**Finding the strain along [001] under uniaxial stress that gives AlGa7As5P3 (Cm) the density I want**

The aim is to locate the strain along [001] under uniaxial stress for which the density of AlGa7As5P3 (Cm) comes to 4.66 g/cm³ within 0.01 g/cm³, using PET-OMAD-S in UPET. Keep in mind that the available settings are limited to -3, -1.5, 0, +1.5 and +3 %.

At 0 %, the first result is 4.69 g/cm³. Because stretching a crystal usually lowers its density, a result that is too high points toward +3 %. Running that setting gives 4.62 g/cm³. A linear estimate from the last two results points to roughly +1.3 %. Running at +1.5 %, the nearest setting to that, gives 4.66 g/cm³. That falls within the tolerance, so no further runs are needed.